This entry identifies which of 16 films with (010) faces has an electron affinity of 5.07 eV, within 0.10 eV. It calculates the electron affinity for one candidate at a time with PBE in VASP. The crystal structures come from an earlier relaxation with a different method, PBEsol. Each candidate already has a calculated band gap from earlier work, listed here:

```
candidate	crystal structure	film	band gap (eV)
Si5Ge(010)	Imm2	11.6 Å, H-capped	0.95
Cd2SnO4(010)	Pbam	14.9 Å	0.59
AlHO2(010)	Pnma	7.1 Å	3.92
NaLiS2(010)	C2/m	6.9 Å	0.94
Au2O3(010)	Fdd2	9.6 Å	0.23
ZnSiS3(010)	Cc	11.1 Å	1.78
Si2Ge2Br(010)	–	13 Å, H-capped, Br at the surface	0.31
Al2SiGeO7(010)	Cm	7.8 Å	2.90
Ge5Te4S(010)	Cm	8.2 Å	0.62
Ge2N2O(010)	Cmc2_1	5.8 Å	1.54
SiO2(010)	Pna2_1	10.6 Å	3.77
HfO2(010)	P2_1/c	5.2 Å	1.89
SiSn(010)	Cm	8.4 Å, H-capped	1.00
Al5InAs6(010)	Cm	6.1 Å	0.30
CaF2(010)	Pnma	5.3 Å	6.87
Mg5Se2S3(010)	Cm	4.1 Å	3.36
```

In earlier results for films with (010) faces, the electron affinity is mostly smaller when the band gap is larger. The candidates are chosen with this in mind. AlHO2(010) comes first and gives 2.59 eV. Since the value lies below the target, the search picks Al5InAs6(010), whose band gap of 0.30 eV is smaller. It gives 5.00 eV. The crystal therefore fits the target, which ends the search.